Calculations with PBE in GPAW 26.7.0 were made one candidate at a time to find which of 13 crystals that contain scandium had a band gap of 0.40 eV, with a tolerance of 0.10 eV. For each candidate, the formation energy was available from previous calculations, as the table shows.

```
candidate,formation energy (eV/atom)
KScZr2O6 (P4/mmm),-2.8724
ScNbTe3 (R-3),-0.7443
Y2ScSb3 (Immm),-1.0926
Sc2Pt3Si2 (Pbam),-1.1712
ScAlBi2O6 (R3),-2.1834
Sc2AlGa (Cmmm),-0.5127
ScInO3 (Cm),-2.4638
La3ScCo4Te4 (P-43m),-0.6869
YSc4Al2N7 (C2/m),-1.5293
Sc2CoRuO6 (C2/m),-2.0651
Sc3GaIn2N6 (P3m1),-0.8465
Y3ScIn4O12 (R3),-2.5184
KScTi2O6 (P4/mmm),-2.7637
```

Previous results had indicated that, among crystals that contain scandium, a higher formation energy usually meant a smaller band gap, and candidates were chosen with this in view.

1. The search began with ScInO3, which gave 2.27 eV.
2. Too high a value led to Y2ScSb3, whose formation energy of -1.0926 eV/atom was higher. The calculation gave 0.00 eV.
3. A linear estimate from the last two results placed the target near a formation energy of -1.3342 eV/atom. The closest remaining candidate was Sc2Pt3Si2, with -1.1712 eV/atom, which gave 0.00 eV.
4. This was too low, so a crystal with a lower formation energy was taken next: YSc4Al2N7, whose formation energy was -1.5293 eV/atom. It gave 0.45 eV.

This crystal matched the target, and the search was complete after four runs.